I have 11 crystals that contain mercury to choose from, and I want one with a band gap of 0.33 eV within 0.02 eV. I compute the band gap for one candidate at a time, with HSEsol in VASP. All structures were relaxed beforehand with PBEsol, and I kept them fixed for the calculations reported here. The mean atomic mass of each candidate is already known and is listed below.

```
candidate              mean atomic mass (u)
Cd3Hg3TeSe2S3 (P31m)                    110
Hg2SeS (P3m1)                           128
Cu2HgSnTe4 (Fmm2)                       120
HgS (zinc blende)                       116
HgS (wurtzite)                          116
HgTe (zinc blende)                      164
HgSn3Te3Se (Amm2)                       127
HgSe (zinc blende)                      140
ZnHgTeSe (Pmm2)                         118
CsRbMnHgF6 (P4_2/mmc)                    59
MgHgTeSe (Pmm2)                         108
```

Earlier results for crystals that contain mercury show that those with a higher mean atomic mass mostly have a smaller band gap, and I used this to guide my choice. Starting with HgSe, I get 0.00 eV for the band gap. The value is below the target. I therefore chose HgS (zinc blende), with its lower mean atomic mass of 116 u, and got 0.33 eV. This crystal meets the target of 0.33 eV, and I stopped the search here.